We look for a crystal with a minimum direct gap of 1.17 eV, within 0.09 eV, among 14 crystals of space group P3m1. Each candidate is calculated separately with PBEsol, using VASP.

The following table lists the candidates together with their known mean atomic mass.

| candidate | mean atomic mass (u) |
|---|---|
| Mg3CdO4 | 31 |
| Hg2Pb2SeS3 | 124 |
| MgZn2CdSe4 | 73 |
| CuSbS2 | 62 |
| La3ScO6 | 56 |
| WMoTeO9 | 46 |
| LiAgBrCl | 58 |
| Zn3BeS4 | 42 |
| LaYS3 | 65 |
| La2AsN | 92 |
| Cd5PbSe3S3 | 92 |
| ScGaAs2 | 66 |
| AlIn3AsP3 | 67 |
| Cd4Sn2Te3Se3 | 109 |

Among crystals of space group P3m1, a higher mean atomic mass has mostly gone together with a smaller minimum direct gap in earlier results, and the search uses this as a guide. The search starts with La3ScO6. Its calculated minimum direct gap is 3.45 eV. The value is above the target. The next candidate therefore has a higher mean atomic mass: Hg2Pb2SeS3, at 124 u, gives 0.22 eV. A straight line through the last two results puts the target at a mean atomic mass of about 104 u. Of the crystals left, Cd4Sn2Te3Se3 comes nearest (109 u), and it gives 0.33 eV. The value is below the target. The next candidate therefore has a lower mean atomic mass: La2AsN, at 92 u, gives 1.18 eV. This crystal is therefore the one that was looked for, and the search ends here.